An effective electron mass of 0.063 mₑ, within 0.010 mₑ, is the target of this search among 10 crystals that contain gallium. For each candidate, the effective electron mass is obtained from a separate PBEsol calculation in VASP.

The following table lists the band gap of every candidate, as known from earlier calculations.

```
candidate       structure  band gap (eV)
AlGaCu2Te2Se2          C2            0.4
AlGa2P2N             Imm2            0.4
Cs4NaLiGa2Cl12        R3m            3.2
Ga5InAs4P2             Pm            0.5
MgAlGaSe4             I-4            2.2
AlGa2SbP2              Cm            0.7
AlGaS3               R-3c            1.2
Ga2O3                Ia-3            2.4
Al2Ga2InAs5          Imm2            0.6
Al3Ga2InAs2P4          Cm            1.2
```

The choice of candidates is guided by earlier results for crystals that contain gallium, in which a larger band gap mostly goes with a larger effective electron mass. The first candidate is Cs4NaLiGa2Cl12, for which an effective electron mass of 0.736 mₑ is obtained. This result is above the target, so a crystal with a smaller band gap is taken next: AlGaCu2Te2Se2, whose band gap is 0.4 eV. It gives 0.065 mₑ. With this result inside the tolerance, the crystal is identified as the one sought, after two runs.